**A target elastic constant C11 among crystals of four elements**

We are looking for a crystal among 13 crystals of four elements whose elastic constant C11 is 54.5 GPa to within 10.0 GPa. The elastic constant C11 is calculated for one candidate after another, using PET-OMAD-S in UPET 0.3.1. We begin with what earlier calculations tell us: the mean nearest-neighbour distance of every candidate, shown in the table below.

```
candidate	structure	mean nearest-neighbour distance (Å)
Zn6Te4SeS	P-4m2	2.523
Rb2InAgBr6	Fm-3m	2.922
Li2NbVO6	R-3	1.902
ScAlGa4N6	P3m1	1.947
Zr3HfAlN3	P-6m2	2.334
KNaAl2Ge2	P4mm	2.809
Ta2WMoN4	P3m1	2.166
MgCu2GeSe4	I-4	2.406
Cd4TeSe2S	P3m1	2.616
Zn5Te2SeS2	I-4m2	2.441
GaInCdTe4	I-4	2.691
SrAlGeH	P3m1	2.121
BeHg4Te4Se	R3m	2.651
```

A useful guide here comes from earlier results for crystals of four elements. In these, a larger mean nearest-neighbour distance is mostly found together with a lower elastic constant C11, and we chose candidates accordingly.

We start with MgCu2GeSe4. Its elastic constant C11 is 79.4 GPa.

That lies above the target, so we move to Zn5Te2SeS2, which has a larger mean nearest-neighbour distance of 2.441 Å. The calculation gives 106.6 GPa.

With Zn5Te2SeS2, the value went the wrong way, contrary to what the rule of thumb suggests. Evidently the mean nearest-neighbour distance alone does not decide the outcome. We carry on. Since we are above the target, we look for a larger mean nearest-neighbour distance. For Zn6Te4SeS it is 2.523 Å, and the result is 98.5 GPa.

This is too high, so we next take a crystal with a larger mean nearest-neighbour distance: Cd4TeSe2S, whose mean nearest-neighbour distance is 2.616 Å. It gives 69.4 GPa.

From a linear estimate based on the last two results, a mean nearest-neighbour distance of about 2.664 Å should reach the target. The best match left is BeHg4Te4Se, at 2.651 Å, which gives 62.0 GPa.

With 62.0 GPa, BeHg4Te4Se is a crystal that meets the target. That took five runs.